## Matching a maximum zone-centre phonon frequency without LO shift specification within crystals of three elements

This memo reports a search among 8 crystals of three elements for one with a maximum zone-centre phonon frequency without LO shift of 479 cm⁻¹, to within 10 cm⁻¹. Candidates are calculated one after another with vdW-DF-cx using SIESTA.

For each candidate, the volume per atom is already known from earlier calculations:

| candidate | structure | volume per atom (Å³) |
|---|---|---|
| CaCoO2 | P4/mmm | 11.24 |
| HfNiSi | half-Heusler | 15.86 |
| ZnFeO2 | P-6m2 | 11.40 |
| LiSbTe2 | P-3m1 | 28.14 |
| NaTaS3 | R3c | 20.88 |
| Sc2Br3F3 | R3 | 22.13 |
| BiSbO4 | Cmmm | 14.94 |
| SrBi2O6 | P-31m | 16.62 |

Earlier results for crystals of three elements show that those with a larger volume per atom mostly have a lower maximum zone-centre phonon frequency without LO shift. This guides the choice of candidates.

Run 1: Sc2Br3F3, with 402 cm⁻¹.

Too low. Moving to a smaller volume per atom, the next candidate is SrBi2O6 (16.62 Å³), which gives 536 cm⁻¹.

From the last two results, a linear estimate calls for a volume per atom of roughly 18.96 Å³. Next is NaTaS3, with 20.88 Å³, returning 481 cm⁻¹.

The crystal meets the requirement, so no further candidates are checked. Total: three runs.